For TiO2 (P4_2/mnm), the aim is to find the biaxial strain in the (001) plane at which the birefringence comes to 0.269, within 0.003, using PBEsol calculations in the unnamed plane-wave code. Within this work, runs are possible at -1, -0.5, 0, +0.5 and +1 % and at no other settings.

With -0.5 % as the first setting, the result is 0.236. One run does not reveal in which direction a higher value lies, so a second run is made at +0.5 %. The result is 0.270. Here the tolerance is met, and the search stops after two runs in total. By interpolation between the runs, the exact value of 0.269 corresponds to about +0.471 %.